One candidate at a time, PET-OMat-S calculations in UPET 0.3.1 are used to find which of 12 crystals that contain lanthanum reaches a mean nearest-neighbour distance of 2.545 Å, to within 0.030 Å.

Already available for all candidates is the mean atomic mass:

| candidate | mean atomic mass (u) |
|---|---|
| CaLaAl8 (Cmmm) | 39 |
| CaLa4HgSe8 (I-4) | 102 |
| La4Y2O9 (C2/m) | 58 |
| LaCeH6 (R-3m) | 36 |
| LaScGaN3 (P3m1) | 49 |
| LaScO3 (P-3m1) | 46 |
| LaCoCuSi2 (I-4m2) | 64 |
| LiLaCdSb2 (Pmmm) | 100 |
| LaFe3Si2 (P6/mmm) | 60 |
| La5Si5I3 (C2/m) | 94 |
| LaN (P6_3/mmc) | 76 |
| LaSmPt2Rh2 (Imm2) | 148 |

Previous results show that, for crystals that contain lanthanum, the mean atomic masses and mean nearest-neighbour distances mostly rise together: a higher mean atomic mass goes with a larger mean nearest-neighbour distance. The choice was made accordingly.

For LaSmPt2Rh2, taken first, the mean nearest-neighbour distance is found to be 2.882 Å. This is too high, so a crystal with a lower mean atomic mass is taken next: LiLaCdSb2, with 100 u. It gives 3.051 Å. Contrary to expectation, LiLaCdSb2 lies further from the target. So the mean atomic mass alone does not decide the outcome, and the search goes on. To bring the value down, LaScO3 is calculated (mean atomic mass 46 u, lower): 2.237 Å. From a straight line through the latest two points, a mean atomic mass of about 66 u is expected. LaCoCuSi2 (64 u) is calculated next: 2.536 Å. This crystal is the one sought, and the search ends here.